### Finding the share of S replaced by Se that gives PbS (rock salt) the wanted lattice parameter a

I want to know at which share of S replaced by Se the lattice parameter a of PbS (rock salt) comes to 6.218 Å, within 0.010 Å. To find out, I run PBE calculations in GPAW. For this question, I am limited to 0, 25, 50, 75 and 100 %.

I start with a run at 0 % and obtain 6.005 Å.

Since I began at an extreme setting and the value was too low, every remaining candidate lies on one side of it. I therefore move to 50 % and obtain 6.113 Å.

If I draw a straight line through the last two results, it meets the target near 99 %. I run the closest available setting, 100 %, and obtain 6.212 Å.

That meets the tolerance, and the search is complete.